# Tuning the band gap of GaN (wurtzite) by biaxial strain in the (11-20) plane

The aim is to find the biaxial strain in the (11-20) plane that brings the band gap of GaN (wurtzite) to 1.72 eV, within 0.03 eV. Each run is a PBE calculation in VASP. For reference, the available settings are -1.2, 0, +1.2 and +2.4 %, and no others.

The search starts at +1.2 %, with a result of 1.51 eV. That lies too low. To see how the value responds, a second run follows at 0 %, giving 1.71 eV. With this, the target of 1.72 eV is reached within the tolerance, and no further runs are needed.